## Choosing a crystal with a set substitution energy from a group of iodine-doped crystals

The question was which of 9 iodine-doped crystals would reach a substitution energy of 0.703 eV, to within 0.050 eV. To answer it, the substitution energy was calculated for one candidate after another with PET-OMat-S+D3(BJ), using UPET 0.3.1. From earlier calculations, the distance to the site's neighbours of every candidate was already known. These values are listed below.

| candidate | crystal structure | defect | mean distance to neighbours (Å) |
|---|---|---|---|
| SnSeS | P2/m | I-doped, cell of 24 atoms | 3.042 |
| Mg2TeSe | P-4m2 | I-doped, cell of 32 atoms | 2.921 |
| WTeS | P-3m1 | I-doped, −2.25% biaxial strain in the (0001) plane, cell of 24 atoms | 2.741 |
| Na4AgCl5 | Immm | I-doped, cell of 30 atoms | 2.993 |
| ZrSnSeS3 | P3m1 | I-doped, cell of 24 atoms | 2.951 |
| WMoSe2S2 | P3m1 | I-doped, cell of 36 atoms | 2.732 |
| ZnHgSeS | Pmm2 | I-doped, cell of 32 atoms | 2.898 |
| Ga3InSe3S | P3m1 | I-doped, cell of 32 atoms | 2.775 |
| Hf2PtS6 | P-3m1 | I-doped, cell of 36 atoms | 2.910 |

Among iodine-doped crystals, a larger distance to the site's neighbours had mostly come with a lower substitution energy in earlier results, so this trend was followed when picking candidates.

I started with I-doped Ga3InSe3S, which gave 0.587 eV. Since the result was below the target, I moved to a smaller distance to the site's neighbours and took I-doped WTeS (2.741 Å). This gave 0.720 eV. This matched the target of 0.703 eV, and the search was stopped.